At which pressure does CsW3O9 (P6/mmm) have a density of 7.920 g/cm³? Tolerance 0.020 g/cm³. Runs use PBEsol in VASP. We can compute at 0, 2.5, 5, 7.5 and 10 GPa and at no other settings.

First run at 0 GPa: 7.533 g/cm³. So far the value is too low. We know that pressure raises the density. That points to 5 GPa, which gives 7.729 g/cm³. A line through the last two points hits the target near 9.9 GPa. Closest option is 10 GPa. Got 7.914 g/cm³. The result is within the tolerance. The search is finished after three runs.